The aim is to identify, among 13 crystals that contain antimony, a crystal whose Young's modulus is 53.84 GPa within 2.00 GPa. Candidates are calculated sequentially with MACE-MPA-0+D3(BJ), using MACE.

For each candidate, the volume per atom from earlier calculations is given in the following table.

| candidate | structure | volume per atom (Å³) |
|---|---|---|
| GeSb2O5 | Cmc2_1 | 14.5 |
| Al2BSbAs2 | Imm2 | 21.0 |
| Al4GaSb4P | R3m | 26.9 |
| In3SbP2 | Cc | 28.3 |
| Ga4SbAs2P | P3m1 | 23.7 |
| Al3Ga3Sb2As3P | P31m | 24.1 |
| BiSb3S6 | Cm | 24.2 |
| Bi5Sb3Se12 | Pm | 27.7 |
| Al3In3Sb2As2P2 | Cm | 26.1 |
| Bi2Sb4Te9 | Cm | 32.4 |
| Ba2YbSbO6 | Fm-3m | 15.3 |
| In4SbAs2P | P3m1 | 29.4 |
| GaIn4Sb2As3 | Cm | 29.7 |

Earlier results show that for crystals that contain antimony the Young's modulus is mostly lower when the volume per atom is larger. The choice of candidates follows this trend.

The first candidate is Ga4SbAs2P, with a calculated Young's modulus of 85.94 GPa. With the value too high, the next choice is GaIn4Sb2As3, whose volume per atom of 29.7 Å³ is larger. The calculation gives 53.05 GPa. This lies within the tolerance, which identifies this crystal as the one sought.